# Finding the thickness of a film with (11-20) faces that gives MgZnO2 (R-3m) the electron affinity we want

Our task is to find the thickness of a film with (11-20) faces at which MgZnO2 (R-3m) has an electron affinity of 3.21 eV, within 0.02 eV. We shall do this by running PBE calculations in SIESTA. These calculations start from crystal structures that had been relaxed with another method, namely PBEsol. Runs are possible at 4.5, 6, 7.5 and 9 Å, and at no other settings in between or beyond these.

The first run, at 6 Å, gives 3.34 eV. We are above the target, and we cannot tell from one result which way to go. A run at 7.5 Å gives 3.30 eV. We moved in the right direction, but not by enough. The next run is further on, at 9 Å, and gives 3.22 eV. The result is close enough to the target value of 3.21 eV, so no further runs are needed.